## Using biaxial strain in the (001) plane to steer KLaRu2O6 (I-42m) toward a chosen in-plane stress

The aim is to find the biaxial strain in the (001) plane at which KLaRu2O6 (I-42m) has an in-plane stress of 2.41 GPa, to within 0.50 GPa. The runs use r2SCAN in VASP. We can only run the calculations at -1.5, -0.75, +0.75 and +1.5 %.

The search opens with a run at +1.5 %, which gives 4.74 GPa.
The current value is too high. From physics, more stretching needs more tensile stress. That points us to -0.75 %, and the run gives -2.65 GPa.
A linear estimate based on the last two runs gives +0.79 %. Next is +0.75 %, the closest available setting, with a result of 2.46 GPa.
That is within the tolerance, and the search ends after three runs.